### Mg3Zn2O5 (R-3m): adjusting pressure to reach a target lattice parameter c

We look for the pressure that brings the lattice parameter c of Mg3Zn2O5 (R-3m) to 36.2316 Å, within 0.0200 Å, calculating each setting with LDA in CP2K. We can only run the calculations at 0, 2, 4 and 8 GPa.

The first run, at 8 GPa, gives 35.9427 Å. The value so far is too low. Since pressure usually shortens the lattice parameters, we move to 2 GPa, which gives 36.2951 Å. A straight line through the last two runs reaches the target at about 3.1 GPa. The nearest available setting is 4 GPa, which gives 36.1718 Å. The search stops here. The results for 2 GPa and 4 GPa, adjacent settings, enclose the target of 36.2316 Å, but neither is close enough. We record 4 GPa, with 36.1718 Å, as the closest, and estimate by linear interpolation that the target would be reached at about 3.0 GPa.